Sought: the biaxial strain in the (001) plane at which Sn (diamond) has a volume per atom of 34.1 Å³, within 0.1 Å³. Calculations with GFN1-xTB in tblite. The available settings are limited to -3, -1.5, 0, +1.5 and +3 %.

Run 1 at +3 %: 35.0 Å³. As stretching a crystal usually gives it more volume, a value that is too high points to 0 %. That run gives 34.4 Å³.

A straight line through the last two results points to about -1.5 %. The nearest setting, -1.5 %, gives 34.1 Å³. That matches 34.1 Å³ within tolerance, and the search stops here, after three runs.